Among 10 crystals of four elements, I search for a mean nearest-neighbour distance of 2.731 Å within 0.060 Å, using optB88-vdW in CP2K 2026.2 for one candidate after another.

The table gives the known mean atomic mass of each candidate.

```
candidate   structure  mean atomic mass (u)
SnBiSbTe4         R3m                   137
Al6GaSbAs6        R3m                    57
Sc2AlInN4        P3m1                    36
WMoSi3Ge           Pm                    73
V3WTe7Se           Pm                   109
Tl2SnPbI6        P4/m                   150
K3NaTe2O8       P-3m1                    37
AlB3Sb2N2        Pmm2                    41
Cs2NaLaCl6      Fm-3m                    64
AlB3As2N2        Pmm2                    30
```

Earlier results for crystals of four elements show that those with a higher mean atomic mass mostly have a larger mean nearest-neighbour distance. I used this to choose among the candidates. Starting with AlB3As2N2, I obtain a mean nearest-neighbour distance of 1.636 Å. Since the value is below the target, I choose V3WTe7Se, whose mean atomic mass is higher at 109 u. Its result is 2.691 Å. This crystal meets the target of 2.731 Å, which ends the search.